Finding the biaxial strain in the (0001) plane at which Hg2SeS (P3m1) reaches a given mean nearest-neighbour distance

Our task is to locate the biaxial strain in the (0001) plane that brings the mean nearest-neighbour distance of Hg2SeS (P3m1) to 2.610 Å, within 0.002 Å, by means of r2SCAN calculations in VASP 6.6.1. Only the settings -3.6, -2.4, -1.2 and 0 % may be used for runs. Intermediate values are not accessible.

A first calculation at −1.2 % gives a value of 2.598 Å. As the value found so far is too low and stretching a crystal usually moves its atoms apart, the search continues with 0 %. The result at this setting is 2.610 Å. This lies within the tolerance of the target, and the search ends here after two runs.